Finding a target mean nearest-neighbour distance among crystals of space group R-3m

I looked among 10 crystals of space group R-3m for a mean nearest-neighbour distance of 2.28 Å, within 0.03 Å. The mean nearest-neighbour distance was calculated for one candidate after another, with LDA in Quantum ESPRESSO.

The known mean atomic mass of the candidates is as follows.

```
candidate  mean atomic mass (u)
ZrTi4N5                      35
Cu2BrCl                      61
Hf2VB6                       53
SiPb3S8                      76
Y5P2N3                       55
GaCuO2                       41
Mo2As2O                      72
BaSrO2                       64
NaScO2                       25
LaAlH6                       21
```

Among crystals of space group R-3m, earlier results show that those with a higher mean atomic mass mostly have a larger mean nearest-neighbour distance. I used this to guide the choice.

For the first candidate, Y5P2N3, the mean nearest-neighbour distance is 2.51 Å.

Too high, so I looked for a lower mean atomic mass and took GaCuO2 (41 u). The result is 1.86 Å.

The linear estimate from the last two results is a mean atomic mass of about 50 u. Among the remaining crystals, Hf2VB6 with 53 u is nearest, and its result is 1.97 Å.

After three runs, the search ends without a match. From the results so far and the rule that guided the search, I expected the wanted crystal to have a mean atomic mass between 53 u and 55 u, but none of the untried candidates falls in that range. The closest result was that of Y5P2N3, at 2.51 Å.